Calculations with LDA in CP2K are used to locate the biaxial strain in the (001) plane at which the density of YN (rock salt) reaches 6.042 g/cm³ to within 0.020 g/cm³. Runs are limited to -1.6, -0.8, 0, +0.8 and +1.6 %, and no intermediate settings are available.

The first run, at 0 %, gives 6.118 g/cm³. Physically, stretching a crystal usually lowers its density. As the value so far is too high, the next run was made with +0.8 %, which yields 6.043 g/cm³. This lies within the tolerance, and the search is complete after two runs in total.